### Tuning the minimum direct gap of WSeS (P-6m2) by biaxial strain in the (0001) plane

The aim of this series is to determine at which biaxial strain in the (0001) plane the minimum direct gap of WSeS (P-6m2) reaches 0.96 eV, within 0.01 eV. Calculations with LDA in GPAW are used to answer this. Structural relaxation had been carried out in advance with r2SCAN+D3(BJ), and the resulting geometries were used as given. The available settings are limited to -1, -0.5, 0, +0.5 and +1 %, and calculations at intermediate values are not possible.

The initial run was made at 0 % and produced 0.89 eV. The result lies below the target. Since one run alone does not indicate the direction of change, a further calculation was performed at +1 %. It gave 0.76 eV.

A linear estimate from the last two results places the target at about -0.54 %. The run was made at -0.5 %, the closest setting available, and yielded 0.95 eV. This lies within the tolerance of the target, and the search is concluded after three runs.